Calculations with PBEsol in GPAW were run to find the pressure that brings the volume per atom of InBP2 (R3m) to 17.562 Å³, within 0.060 Å³. For this search, the permitted settings are 0, 1.5, 3, 4.5 and 6 GPa and no others.

A first run at 0 GPa results in 17.841 Å³.

It is known that pressure lowers the volume per atom. As the current value is too high, the next setting is 1.5 GPa, and it gives 17.523 Å³.

This lies within the tolerance, and the search ends here.

About 1.32 GPa would give exactly 17.562 Å³, interpolating between the runs.